# Searching over the strain along [010] under uniaxial stress for a wanted density of BaSrHfSnO6 (Pmmm)

We look for the strain along [010] under uniaxial stress at which BaSrHfSnO6 (Pmmm) has a density of 7.40 g/cm³. A result within 0.01 g/cm³ of this counts as a match. All runs use r2SCAN+SOC in the unnamed code. Only the following settings are open to us for calculations: -1.6, -0.8, 0, +0.8 and +1.6 %. Any answer must come from one of these.

To start, we run the calculation at 0 %. It gives 7.34 g/cm³. Let us use what we know from physics. The current value is too low, and stretching a crystal usually lowers its density. That points us toward −1.6 %, and the calculation gives 7.40 g/cm³. This is close enough to the target of 7.40 g/cm³, so the search ends after two runs.